Candidates for a given work function among films with (0001) faces that contain tin

The question addressed is which of 12 films with (0001) faces that contain tin has a work function of 4.05 eV, within 0.03 eV. The work function is calculated one candidate at a time with r2SCAN in the unnamed code.

For each candidate, the mean nearest-neighbour distance has been determined in earlier calculations. These values are collected in the table below.

| candidate | crystal structure | film | mean nearest-neighbour distance (Å) |
|---|---|---|---|
| InCu2Sn2(0001) | – | 13 Å, In at the surface | 2.626 |
| Mg3Sn(0001) | P6_3/mmc | 12.9 Å | 3.102 |
| MoSiSn(0001) | P3_212 | 7.0 Å | 2.551 |
| AlCu2Sn2(0001) | – | 13 Å, Al at the surface | 2.602 |
| Pt2Sn3(0001) | P6_3/mmc | 13.0 Å | 2.729 |
| Hf5Sn6Sb4(0001) | – | 13 Å, Sb at the surface | 2.945 |
| Hf5Sn6Pb4(0001) | – | 13 Å, Pb at the surface | 2.945 |
| HfSn2(0001) | – | 13 Å, Sn at the surface | 2.956 |
| Mg2PtSn(0001) | P6_3/mmc | 16.9 Å | 2.715 |
| Cu2Sn3(0001) | P6_3/mmc | 6.3 Å | 2.654 |
| Cu3Sn(0001) | P6_3/mmc | 4.3 Å | 2.581 |
| InAuSn(0001) | R-3m | 22.9 Å | 2.852 |

For films with (0001) faces that contain tin, it is known from earlier results that a larger mean nearest-neighbour distance mostly goes with a smaller work function. Candidates are chosen with this in mind.

A first calculation was made for Hf5Sn6Sb4(0001), giving 4.18 eV. That is too high, so the next candidate should have a larger mean nearest-neighbour distance: HfSn2(0001), with a mean nearest-neighbour distance of 2.956 Å. It gives 4.03 eV. Since this crystal meets the target, it is taken as the result of the search, which required two runs.